At which pressure does the elastic constant C11 of Ga2CdS4 (I-4) reach 86.56 GPa, within 1.00 GPa? Calculations with PET-OMAD-S in UPET answer this. Calculations are available only at the following settings: 0, 1.5, 3 and 6 GPa.

Our starting point is 0 GPa, which gives 59.41 GPa.

Since the first run already sat at one end of the range of settings and its value was too low, the remaining candidates all lie on one side of it. Of these, 3 GPa comes next, and it gives 71.42 GPa.

From a straight line through the two most recent results, the target lies at about 6.8 GPa. So the next run is at 6 GPa, the nearest available setting. It gives 86.55 GPa.

With this, the target of 86.56 GPa is met within the tolerance, and the search is complete.